We want to find the strain along [110] under uniaxial stress at which Ti2Ag (I4/mmm) has a Fermi velocity of 3.44 ×10⁵ m/s, to within 0.01 ×10⁵ m/s, using LDA in VASP. The calculations can only be carried out at -1.5, 0, +1.5 and +3 %, so the answer has to come from among these settings.

Starting from 0 %, the result is 3.25 ×10⁵ m/s. The value is too low, and one run cannot show which direction helps, so we add a run at -1.5 %, giving 3.15 ×10⁵ m/s. The linear estimate from the last two runs is about +2.8 %. The closest setting we can use is +3 %, which yields 3.43 ×10⁵ m/s. That is close enough to the target of 3.44 ×10⁵ m/s, and no further runs are needed.